Calculations with MACE-MPA-0+D3(BJ) in MACE 0.3.16 are used to answer one question: at which pressure does HgCdTe2 (P3m1) reach a lattice parameter c of 7.36 Å, within 0.01 Å? The choice is restricted. Runs are possible at 0, 1, 2 and 4 GPa, and not at values in between.

We start at 0 GPa. The result is 7.57 Å.

Here the result is too high. Since pressure usually shortens the lattice parameters, we can tell where to look rather than guess. The next run uses 1 GPa, and it yields 7.50 Å.

The change helped, yet the target is still ahead. The next run, at 4 GPa, yields 7.36 Å.

This is within the tolerance of the target, so the search ends after three runs.